At what strain along [010] under uniaxial stress does the mean nearest-neighbour distance of InNi2Sb (Pmn2_1) come to 2.585 Å, to within 0.001 Å? I looked for it with PBE, run in VASP. The runs are limited to -1.5, -0.75, 0, +0.75 and +1.5 %.

The first run, at 0 %, gives 2.574 Å. Right now the value is too low. Since stretching a crystal usually moves its atoms apart, I moved to +0.75 %. The value there is 2.580 Å. From the last two runs, a linear estimate gives about +1.37 %. The closest available choice is +1.5 %. The result there is 2.585 Å. This is close enough to 2.585 Å. The search ends after three runs.